## Finding the pressure that gives SiC (R3m) a chosen density

For SiC (R3m), the density depends on the pressure. The search seeks a density of 3.285 g/cm³, within 0.010 g/cm³. The calculations use VASP with PBEsol. Calculations are available only at 0, 5, 10 and 20 GPa.

The first run, at 20 GPa, gives 3.476 g/cm³. The result so far was too high. Since pressure raises the density, the next run used 5 GPa. It gave 3.287 g/cm³. This is within the tolerance, and the search ended.